Among 12 crystals of two elements, a crystal with a maximum zone-centre phonon frequency without LO shift of 238.00 cm⁻¹, within 30.00 cm⁻¹, is sought. The candidates are calculated individually with r2SCAN in the unnamed code. Previous calculations give the following volumes per atom for the candidates.

| candidate | volume per atom (Å³) |
|---|---|
| Al2Os (I4/mmm) | 13.8 |
| MgCu2 (cubic Laves) | 14.0 |
| VN (WC type) | 8.5 |
| CdTe (zinc blende) | 35.3 |
| NbH2 (fluorite) | 7.8 |
| InN (Pa-3) | 14.5 |
| RhRu (R-3m) | 13.6 |
| ZrO2 (P4_2/nmc) | 11.3 |
| ZrPb2 (Cmcm) | 25.4 |
| LaSe (rock salt) | 28.5 |
| SrGe4 (I4/mmm) | 22.6 |
| Zr3N4 (Fd-3m) | 13.6 |

The selection is guided by a trend seen in earlier results for crystals of two elements: those with a larger volume per atom tend to have a lower maximum zone-centre phonon frequency without LO shift.

ZrPb2 is calculated first. Its maximum zone-centre phonon frequency without LO shift is 153.78 cm⁻¹.

The value lies below the target. Moving to a smaller volume per atom, the next choice is SrGe4 (volume per atom: 22.6 Å³), with the result 193.49 cm⁻¹.

The result is too low, so a crystal with a smaller volume per atom is taken next: InN, with a volume per atom of 14.5 Å³. It gives 567.04 cm⁻¹.

The search ends without a match. Based on the results so far and the rule guiding the search, the wanted crystal should have a volume per atom between 14.5 Å³ and 22.6 Å³, yet none of the untried candidates falls in that range. The closest result was that of SrGe4, at 193.49 cm⁻¹.